Tuning the uniaxial stress of Ge2N2O (Cmc2_1) by strain along [010] under uniaxial stress

At which strain along [010] under uniaxial stress does the uniaxial stress of Ge2N2O (Cmc2_1) reach -2.83 GPa, within 0.30 GPa? LDA calculations in CP2K answer this. Calculations are available only at -2, -1, +1 and +2 %.

First run: -1 %, giving -1.43 GPa. So far the value is too high. It is known that more stretching needs more tensile stress. Accordingly -2 % is tried next and yields -2.94 GPa. The result meets the target of -2.83 GPa within the tolerance. The search is complete.